Finding the share of Ge replaced by Si that gives Ge5SnN8 (Pm) the desired band gap

At which share of Ge replaced by Si does the band gap of Ge5SnN8 (Pm) come to 1.596 eV, within 0.070 eV? The question was answered with PBEsol calculations carried out in VASP. Runs are available at 0, 40, 60, 80 and 100 % and at no other settings, which means the setting in question can only be one of these.

At 40 %, the first value obtained is 2.211 eV. Being too high, this value calls for a second run to settle the direction, made at 80 % and giving 2.733 eV. The last step went the wrong way, so the next run is placed on the other side, at 0 %, and gives 1.565 eV. That is close enough to 1.596 eV to fall within the tolerance, and no further runs were needed.

The following table gathers these runs, ordered as they were performed.

```json
[
  {"share replaced (%)": 40, "band gap (eV)": 2.211},
  {"share replaced (%)": 80, "band gap (eV)": 2.733},
  {"share replaced (%)": 0, "band gap (eV)": 1.565}
]
```